A crystal with a band gap of 5.77 eV, to within 0.20 eV, is to be found among 14 crystals that contain nitrogen. Each candidate is calculated in turn with G0W0@PBE in ABINIT. Prior to these calculations, all structures were relaxed with PBEsol. The mean atomic mass of each candidate is already known and is listed below.

```
candidate	mean atomic mass (u)
AlN (wurtzite)	20
Sc2GaN3 (P-3m1)	34
AlB2PN2 (P3m1)	18
YAl2N3 (P3m1)	31
YGaInN3 (P3m1)	53
ScGaN2 (R-3m)	36
GaBPN (P3m1)	31
AlN (zinc blende)	20
GaAlN2 (P-4m2)	31
YAlN2 (P3m1)	36
BNO4 (I-4)	15
GaAlN2 (P-6m2)	31
YAlN2 (P-4m2)	36
GaInN2 (P-4m2)	53
```

Earlier results for crystals that contain nitrogen show that those with a higher mean atomic mass mostly have a smaller band gap. This was used to guide the choice of candidates.

For the first candidate, GaInN2, a value of 0.79 eV is found. A crystal with a lower mean atomic mass is required, as the last value is too low. YAl2N3, whose mean atomic mass is 31 u, yields 3.01 eV. The last value lies below the target. Moving to a lower mean atomic mass, BNO4 (15 u) is calculated, and 9.53 eV is obtained. With the result too high, AlN (wurtzite) is taken next, as its mean atomic mass of 20 u is higher. It gives 5.65 eV. The target 5.77 eV is thereby met, so this crystal was taken as the one looked for.